Question: at which shear strain between [110] and [001] does the mean nearest-neighbour distance of Ga2AsP (P-4m2) reach 2.421 Å, within 0.001 Å? We answer it with calculations using PBE in VASP. The available settings are 0, +0.75, +1.5 and +2.25 %. There are no runs at any other setting.

First run, at +2.25 %: 2.419 Å. We started at one end of the settings and landed too low. So the search continues on the only side left, with +0.75 %, giving 2.425 Å.

Draw a straight line through the last two points: it hits the target near +1.75 %. We take +1.5 %, the closest setting, and get 2.422 Å. Inside the tolerance. The search finishes after three runs.

The table below repeats each run from the text above, in chronological order.

```
strain (%)  mean nearest-neighbour distance (Å)
2.25                                      2.419
0.75                                      2.425
1.5                                       2.422
```